The biaxial strain in the (001) plane needed for a set band gap of ZrO2 (P4_2/nmc)

Runs with r2SCAN in Quantum ESPRESSO are to find the biaxial strain in the (001) plane at which the band gap of ZrO2 (P4_2/nmc) is 4.73 eV, within 0.02 eV. Relaxation of the structures was done earlier, with PBEsol. Runs are possible only at -2.4, -1.2, 0, +1.2 and +2.4 %.

Beginning at +2.4 %: 4.15 eV. With the first run at an end of the range and its value too low, only one direction is left. Running +1.2 % gives 4.41 eV. A straight line through the last two results points to about -0.3 %. 0 % is the nearest setting and gives 4.66 eV. Moving further the same way, to -2.4 %: 4.80 eV. The last two points, joined by a straight line, give about -1.2 %. Closest available is -1.2 %, giving 4.74 eV. This lies within tolerance. No further runs are needed.